Screening crystals of the NiAs type for a target net spin moment per atom

Which of 12 crystals of the NiAs type has a net spin moment per atom of 1.04 μB, within 0.06 μB? We calculate the net spin moment per atom one candidate at a time with PBE in VASP. Earlier calculations provide the volume per atom for every candidate, as summarised below.

```
candidate,volume per atom (Å³)
FeGe,13.662
DyBi,33.692
VSe,17.799
AlCo,12.331
MnPd,15.311
CoRh,12.855
MnN,8.422
CrSb,20.450
CoIr,12.925
FeN,8.083
ErS,22.322
ZnCo,12.259
```

Among crystals of the NiAs type, a larger volume per atom has mostly gone with a larger net spin moment per atom in earlier results, which helped direct the search.

The search starts with CoRh, for which the net spin moment per atom is 1.26 μB. With the result too high, the search moves to MnN, whose volume per atom of 8.422 Å³ is smaller, and obtains 1.08 μB. This crystal therefore meets the target of 1.04 μB, which completes the search after two runs.